We ask at which pressure the lattice parameter c of CoHSe2 (Cmcm) reaches 4.5924 Å, within 0.0050 Å, and answer with PBEsol calculations in VASP. Runs are available at 0, 2.5, 5 and 10 GPa and at no other setting.

Our first run uses 5 GPa and returns 4.6223 Å. It is known that pressure usually shortens the lattice parameters. As the present result is too high, the search continues with 10 GPa and finds 4.5890 Å. The value is close enough to the target, so the search concludes after two runs. Interpolating between the runs, we expect exactly 4.5924 Å at about 9.49 GPa.